At which strain along [001] under uniaxial stress does the mean nearest-neighbour distance of AlGa2N3 (Cmc2_1) reach 1.9055 Å, within 0.0009 Å? We answered this with calculations using PET-OMAD-S in UPET. Calculations are available only at -4.5, -3, -1.5 and 0 %, so the answer is limited to these settings.

Starting at 0 %, we obtain 1.9086 Å. It is known that stretching a crystal usually moves its atoms apart. As the value so far is too high, the search turned to -3 %, where the result was 1.8975 Å. A linear estimate from the last two runs points to about -0.8 %. We used -1.5 %, as near to this as possible, and found 1.9051 Å. The target, 1.9055 Å, is thus reached within the tolerance after three runs, and the search ends.